### Looking through crystals that contain rubidium for a given shortest interatomic distance

Goal: a shortest interatomic distance of 3.444 Å, within 0.070 Å, among 12 crystals that contain rubidium. The shortest interatomic distance comes from PBEsol calculations in the unnamed code, one candidate at a time. Here is the mean atomic mass of each candidate, known beforehand.

```
candidate	structure	mean atomic mass (u)
RbVN2	I-42d	41
RbCaH3	cubic perovskite	26
Rb3Bi	P6/mmm	116
Rb2InAgCl6	Fm-3m	61
Rb2LiTlBr6	Fm-3m	86
RbH	rock salt	43
RbBr	rock salt	83
Rb2ScAgCl6	Fm-3m	54
RbVF3	cubic perovskite	39
Rb3P	Fm-3m	72
Rb2MnF5	P4/mmm	40
Rb2LiRhF6	Fm-3m	39
```

The choice is guided by earlier results for crystals that contain rubidium. In these, crystals with a higher mean atomic mass mostly also have a larger shortest interatomic distance.

Starting with Rb2LiRhF6, the shortest interatomic distance is 1.990 Å.

Below target. The next choice is RbBr, with a higher mean atomic mass of 83 u, giving 3.422 Å.

So this is the crystal that fits the target of 3.444 Å. The search ends after two runs.